Finding the strain along [001] under uniaxial stress at which CdZnS2 (Cm) reaches a target volume per atom

At what strain along [001] under uniaxial stress does CdZnS2 (Cm) reach a volume per atom of 21.334 Å³, within 0.005 Å³? Calculations with LDA in SIESTA can answer that, as follows. The set of settings is fixed at -0.5, 0, +0.5 and +1 %, and runs outside that set are not possible.

Starting at 0 %, the calculation gives 21.363 Å³.
Here it helps to recall that stretching a crystal usually gives it more volume. The value is currently too high, so the next run uses −0.5 % and gives 21.332 Å³.
That is within tolerance of the target, so the search stops here.
Interpolated between the calculated points, the setting for exactly 21.334 Å³ is roughly −0.468 %.